## The effective electron mass across crystals of space group C222 and the search for a desired value

There are 13 crystals of space group C222 to choose from, and the aim is an effective electron mass of 0.50 mₑ, within 0.03 mₑ. Each candidate's effective electron mass is computed separately at the r2SCAN level in VASP. The minimum direct gap of every candidate is already known from previous calculations. The values are as follows.

```
candidate	minimum direct gap (eV)
Si2SnO6	3.99
Y2Sc5GaN8	0.75
In6AsP5	0.87
HfTi3O8	2.70
Hf3TiO8	3.50
Y2Sc5InN8	0.89
Zn3Te2Se	0.92
Al4Cu2AsPSe4	1.23
ZnCd3PbTe4Se	1.08
Y2Sc5AlN8	0.58
HfSi2O6	5.77
ZnBeCd3Te4Se	1.40
HfSn3O8	3.23
```

Which candidate to try is decided with reference to crystals of space group C222, for which earlier work shows that a larger minimum direct gap is mostly accompanied by a larger effective electron mass.

1. The first candidate is Zn3Te2Se, whose effective electron mass comes out at 0.09 mₑ.
2. To raise the result, a candidate with a larger minimum direct gap is needed, and HfSn3O8 (3.23 eV) is calculated next, giving 0.34 mₑ.
3. The value lies below the target, and Hf3TiO8, whose minimum direct gap of 3.50 eV is larger, is tried next. The result is 1.03 mₑ.

With three runs completed, the search has to be left unresolved. Its guiding rule and the results to date would place the minimum direct gap of the wanted crystal between 3.23 eV and 3.50 eV, a window that none of the candidates not yet tried occupies. The nearest approach was HfSn3O8's 0.34 mₑ.